## Tuning the volume per atom of BaSr2Ru3O9 (P4/mmm) by biaxial strain in the (100) plane

The target is a volume per atom of 12.927 Å³ for BaSr2Ru3O9 (P4/mmm), with a tolerance of 0.010 Å³. We vary the biaxial strain in the (100) plane and compute each setting with MACE-MPA-0 in MACE 0.3.16. The setup permits runs at -1, -0.5, 0, +0.5 and +1 %. No intermediate or further settings enter the calculation.

At -1 %, the first calculation yields 12.772 Å³. The current value is too low. Since stretching a crystal usually gives it more volume, the search moves to -0.5 %, which gives 12.822 Å³. The last two runs define a line that meets the target at roughly +0.55 %. We take the nearest setting, +0.5 %, and get 12.931 Å³. The result meets the target of 12.927 Å³ within the tolerance, so the search stops here.